The minimum direct gap is calculated with PBE in GPAW 26.7.0 for one candidate at a time, until one of 9 crystals that contain zinc gives 3.071 eV within 0.100 eV.

Earlier calculations give the following values of formation energy for the candidates.

```
candidate   structure  formation energy (eV/atom)
MgZn2HgS4        P3m1                      −0.788
Zn3HgTe4         P3m1                      −0.377
Zn5CdS6          P3m1                      −0.779
Zn3Te2Se       Cmc2_1                      −0.530
ZnO            P6_3mc                      −1.416
ZnPb2Te2S        P3m1                      −0.313
ZnPbSe2          P3m1                      −0.497
Zn2Al3InO8         Cm                      −2.212
Mg3ZnO4         Pm-3m                      −2.337
```

Earlier results for crystals that contain zinc show that those with a higher formation energy mostly have a smaller minimum direct gap. This is used to guide the choice of candidates.

For Zn5CdS6, the first candidate, the minimum direct gap comes out as 1.516 eV. The result is too low. Zn2Al3InO8, whose formation energy is lower at −2.212 eV/atom, follows and gives 2.116 eV. Since the value is too low, Mg3ZnO4 is calculated next for its lower formation energy of −2.337 eV/atom. The result is 3.216 eV. The search was ended without a match. From the results obtained and the rule applied in the search, the wanted crystal is expected to have a formation energy between −2.337 eV/atom and −2.212 eV/atom, but none of the untried candidates falls in this range. The closest value was found for Mg3ZnO4, at 3.216 eV.